**Tuning the energy above the undeformed crystal of Rh (fcc) by isotropic strain**

For Rh (fcc) we search for the isotropic strain that gives an energy above the undeformed crystal of 24 meV/atom within 4 meV/atom. Each run is an r2SCAN calculation in the unnamed plane-wave code. Only +0.5, +1, +1.5, +2, +2.5 and +3 % are available as settings for a run.

At +2 % the result is 40 meV/atom.

The current result is too high. It helps to recall that the energy rises as the crystal is deformed further. Following that, we moved to +1.5 %, with a result of 23 meV/atom.

That is close enough to 24 meV/atom to count, so the search ends after two runs.